### A search among crystals that contain germanium for a given density of states near the Fermi level

The target is a density of states near the Fermi level of 0.295 states/eV per atom, within 0.020 states/eV per atom. There are 14 crystals that contain germanium to choose from. Each is calculated in turn with PBEsol in VASP 6.6.1. For each candidate, earlier calculations provide the volume per atom. These values are given in the table.

| candidate | structure | volume per atom (Å³) |
|---|---|---|
| GePb | wurtzite | 31.44 |
| FeGePb | Ima2 | 17.38 |
| TiAgGe | I4/mmm | 16.33 |
| TiTaGe2 | Pmmm | 15.86 |
| Cu2GeSnP4 | I-4 | 19.53 |
| Hf2Ge | I4/mcm | 18.73 |
| LiZnGe | P6_3mc | 15.83 |
| Sc2NiGeN4 | P-6m2 | 11.92 |
| TaGe | I4_1md | 17.51 |
| Ti2W2Si3Ge | Pm | 14.84 |
| Re2SiGe | P2_1 | 14.05 |
| Ge2Pb5C3 | R3m | 22.67 |
| LiAlGe | I4_1md | 20.33 |
| TiVGe2 | Pmmm | 14.72 |

Earlier results for crystals that contain germanium show a trend. Those with a larger volume per atom mostly have a lower density of states near the Fermi level. We use this to guide the choice.

The first candidate is Ti2W2Si3Ge. Its density of states near the Fermi level comes out at 0.447 states/eV per atom.

Too high. A crystal with a larger volume per atom is next. Hf2Ge has 18.73 Å³ and gives 0.392 states/eV per atom.

This is too high, so the next candidate has a larger volume per atom: LiAlGe, with 20.33 Å³. It gives 0.337 states/eV per atom.

A linear estimate from the last two results gives a volume per atom of about 21.55 Å³. The closest remaining candidate is Ge2Pb5C3, at 22.67 Å³. It gives 0.279 states/eV per atom.

The result for Ge2Pb5C3 is 0.279 states/eV per atom, which meets the target of 0.295 states/eV per atom. The search needed four runs.